Finding the strain along [11-20] under uniaxial stress that gives Te (P3_121) the wanted density

Goal: find the strain along [11-20] under uniaxial stress at which Te (P3_121) has a density of 6.318 g/cm³, give or take 0.006 g/cm³. Method: PBE+D3 in CP2K. The runs are limited to the following settings: -2, -1, 0, +1 and +2 %.

First run at 0 %: 6.265 g/cm³. Stretching a crystal usually lowers its density. Given that the value is too low, -2 % is the sensible next setting, and it gives 6.322 g/cm³. This one is inside the tolerance, and the search ends with two runs. An interpolation between runs puts exactly 6.318 g/cm³ at about -1.86 %.